The biaxial strain in its plane is varied until the calculated mean nearest-neighbour distance of GeS (single layer) comes within 0.0009 Å of 2.4235 Å. All runs use CHGNet 0.3.0 in the chgnet package. Runs are restricted to the settings -0.5, 0, +0.5 and +1 %.

The search begins at 0 %, where the result is 2.4286 Å. Since the value is too high and its dependence on the setting is not yet known, a further run is made at +1 %. It gives 2.4192 Å.

A linear estimate from the last two runs places the target near +0.54 %. The closest available setting is +0.5 %, which gives 2.4232 Å. This result lies within the tolerance, and the search ended.